We now ask which of 14 crystals that contain sulfur has a band gap of 1.8 eV, within 0.1 eV, calculating the band gap for one candidate at a time with MS2 in GPAW. All crystal structures had first been relaxed with PBE, and the calculations were then carried out on those structures. As a guide, the following table gives the known mean atomic mass of each candidate.

```
candidate,mean atomic mass (u)
BaS2 (C2/c),67.2
CuInS2 (R3m),60.6
Nb2SbPS2 (Cm),67.1
GaIn3S6 (R3),60.7
Mo6PbS8 (R-3),69.3
Sc3CuTeSeS3 (P-6),55.7
ZnHgS2 (R3m),82.5
Mg3TeSeS (P3m1),51.9
Sc3CuTe2S3 (P-62m),61.1
Sn2SeS (Fd-3m),87.1
BaSrSO (P4/mmm),68.3
BeCd2SeS2 (P3m1),62.8
Sn2SeS (R-3m),87.1
TaNbSbPS2 (Cm),81.8
```

Our choice is guided by earlier results for crystals that contain sulfur, in which a higher mean atomic mass mostly went along with a smaller band gap. Our first choice is TaNbSbPS2, for which we obtain 0.0 eV. To raise the result, a candidate with a lower mean atomic mass is selected: CuInS2 (60.6 u), giving 0.2 eV. As the last result is too low, we pick Mg3TeSeS, whose mean atomic mass of 51.9 u is lower, and find 2.0 eV. If we draw a straight line through the last two results, the target falls at a mean atomic mass of roughly 52.9 u. The closest remaining candidate is Sc3CuTeSeS3, at 55.7 u, which yields 1.3 eV. At this point the search can go no further. The rule we have followed, together with what the calculations have shown, puts the mean atomic mass of the wanted crystal somewhere between 51.9 u and 55.7 u, yet none of the remaining candidates lies there. Of everything computed in the four runs, the value for Mg3TeSeS came closest, at 2.0 eV.